The task is to find the biaxial strain in its plane that brings the band gap of BiSbS3 (single layer) to 0.37 eV, within 0.02 eV. Each run is a calculation with PBE in Quantum ESPRESSO 7.5. The calculations are limited to the settings 0, +1.5, +3 and +6 %.

At 0 %, the calculation gives 0.85 eV. The first setting lies at the end of the range. Its value is too high. So the search continues on the one side that is left, with +3 %. This gives 0.60 eV. A linear estimate from the last two runs gives about +5.8 %. The nearest setting we can use is +6 %. There the value is 0.38 eV. This lies within the tolerance, so we are done.

The table below lists all runs described above. They appear in the order in which they were made.

```
strain (%)  band gap (eV)
0                    0.85
3                    0.60
6                    0.38
```